At which biaxial strain in the (001) plane does the in-plane stress of FeNi3B3 (Cc) come to 3.00 GPa, within a tolerance of 0.60 GPa? To answer this, a series of SevenNet-l3i5 calculations was run in SevenNet. Calculations are available only at -1.6, -0.8, +0.8 and +1.6 %, so the answer can be given only in terms of these settings.

The search begins at -1.6 %, where the calculation yields -7.01 GPa. The value obtained so far is too low, and since more stretching needs more tensile stress, the next run was placed at +0.8 %, which gave 3.09 GPa.

No further calculation is required, as this result already lies within the tolerance. If one interpolates between the runs, exactly 3.00 GPa is expected at about +0.779 %.